Selecting from crystals that contain oxygen by target effective electron mass

Target: an effective electron mass of 0.504 mₑ, within 0.060 mₑ, among 10 crystals that contain oxygen. Each candidate is calculated in turn using PBEsol+U in the unnamed code.

Earlier calculations supply the minimum direct gap for the candidates, tabulated here.

| candidate | minimum direct gap (eV) |
|---|---|
| SnSiO4 (F-43m) | 2.969 |
| ZrTiPb2O6 (Pmm2) | 2.709 |
| RbLuTi2O6 (Amm2) | 3.059 |
| Ba2TiSnO6 (P4/mmm) | 2.351 |
| BaCaZr2O6 (Fm-3m) | 3.229 |
| LiScO2 (R-3m) | 3.844 |
| Mg3Zn2CdO6 (P31m) | 1.556 |
| LiScO2 (P6_3/mmc) | 3.775 |
| AlInCdO4 (R3m) | 1.115 |
| TiSiO4 (F-43m) | 4.482 |

Earlier results suggest that, within crystals that contain oxygen, the effective electron mass is mostly larger where the minimum direct gap is larger. This informs the next choice.

First comes RbLuTi2O6. Its effective electron mass is 1.636 mₑ.

Too high, so the search moves to a smaller minimum direct gap and takes Mg3Zn2CdO6, with 1.556 eV. The result is 0.238 mₑ.

Too low, so the search moves to a larger minimum direct gap and takes Ba2TiSnO6, with 2.351 eV. The result is 0.309 mₑ.

That is too low. The next candidate has a larger minimum direct gap: ZrTiPb2O6 (2.709 eV), which gives 0.315 mₑ.

Below target. Next is SnSiO4, whose minimum direct gap is larger, at 2.969 eV. It returns 0.483 mₑ.

Close enough to 0.504 mₑ, so this crystal is the one looked for.